Which of 9 indium-doped crystals has a maximum gap near the Fermi level of 1.39 eV within 0.08 eV? Maximum gap near the Fermi level is calculated one candidate at a time with r2SCAN in VASP. From previous calculations, the candidates have the following distances to the site's neighbours:

| candidate | crystal structure | defect | mean distance to neighbours (Å) |
|---|---|---|---|
| BeAg2SnS4 | I-4 | In-doped, cell of 32 atoms | 2.463 |
| Si5GeSn2 | P-42m | In-doped, cell of 32 atoms | 2.583 |
| CuBC4N4 | P-43m | In-doped, cell of 40 atoms | 2.069 |
| ZnAl2O4 | spinel | In-doped, cell of 28 atoms | 2.124 |
| Na2CdSiO4 | C222_1 | In-doped, cell of 32 atoms | 2.036 |
| Mg2ZnO3 | P-6m2 | In-doped, cell of 48 atoms | 2.150 |
| SnPb4Te5 | R-3m | In-doped, cell of 30 atoms | 3.208 |
| Si3Ge2 | C2/m | In-doped, cell of 30 atoms | 2.549 |
| MgSnAsP | I2_12_12_1 | In-doped, cell of 32 atoms | 2.597 |

In earlier results for indium-doped crystals, distances to the site's neighbours and maximum gaps near the Fermi level mostly move in opposite directions: a larger distance to the site's neighbours usually means a smaller maximum gap near the Fermi level. This guides the choice.

In-doped CuBC4N4 first. Its maximum gap near the Fermi level comes out as 2.49 eV.

The result is too high, which points to a larger distance to the site's neighbours. The next candidate is therefore In-doped BeAg2SnS4, with a distance to the site's neighbours of 2.463 Å, and it gives 1.44 eV.

Close enough to 1.39 eV, so this is the crystal sought.